Calculations with LDA, run in SIESTA, were set up to find the thickness of a film with (10-10) faces at which the band gap of MgSe (wurtzite) reached 2.565 eV, give or take 0.020 eV. Before these calculations, the crystal structures had been relaxed with PBEsol. Only a fixed set of settings was available for the simulations: 3.7, 7.3, 11 and 14.6 Å.

Starting at 11 Å, the calculation returned 2.630 eV. The first value was too high. Without knowing which way to move, we ran a second calculation at 7.3 Å, which gave 2.768 eV. The change was in the wrong direction, so 14.6 Å was tried next and gave 2.569 eV. With that, the target of 2.565 eV was met, and the search stopped.

The following table gathers the runs described so far, from first to last.

```
thickness (Å),band gap (eV)
11,2.630
7.3,2.768
14.6,2.569
```